# Tuning the volume per atom of BP (zinc blende) by pressure

At which pressure does BP (zinc blende) have a volume per atom of 11.24 Å³, within 0.04 Å³? This is determined with GFN1-xTB calculations in tblite. Only the following settings are available for runs: 0, 3, 6 and 12 GPa.

A first calculation at 0 GPa yields 11.97 Å³. The value is too high. Since pressure lowers the volume per atom, the next run uses 6 GPa, which gives 11.56 Å³.

A straight line through the last two runs reaches the target near 10.7 GPa. The nearest available setting, 12 GPa, gives 11.22 Å³. This is close enough to 11.24 Å³. The search is complete.